The question was which of 13 crystals that contain molybdenum had a volume per atom of 17.15 Å³, within 0.40 Å³. We calculated the volume per atom one candidate at a time, with LDA in CP2K. This was the mean atomic mass we already knew for each candidate:

```
candidate	mean atomic mass (u)
TiMoSeS3 (P3m1)	53.2
Ti2AlMo (Heusler)	54.7
VMoSi2Ge2 (Aem2)	58.1
Mo6Si2Ge (P-62m)	78.3
MoSeS (P6_3mc)	69.0
Mo3SeS5 (Cm)	58.6
Ti3MoN2 (Imm2)	44.6
MoSnS4 (P-6m2)	57.1
ZnMoO4 (I4_1/a)	37.6
MoN (WC type)	55.0
TiMoN2 (P-6m2)	43.0
Mo4Te3 (R-3m)	109.5
ZrMoTe8 (P422)	120.8
```

Earlier work on crystals that contain molybdenum had shown that a higher mean atomic mass mostly meant a larger volume per atom, so we chose accordingly. First up was TiMoN2. Its volume per atom was 9.50 Å³. The value was too low. Next came MoSeS, a crystal with a higher mean atomic mass (69.0 u), and it gave 18.21 Å³. A straight line through the last two results put the target at a mean atomic mass of about 65.8 u. Of the crystals left, Mo3SeS5 came nearest, with 58.6 u, and it gave 17.30 Å³. That matched the target of 17.15 Å³, and the search ended after three runs.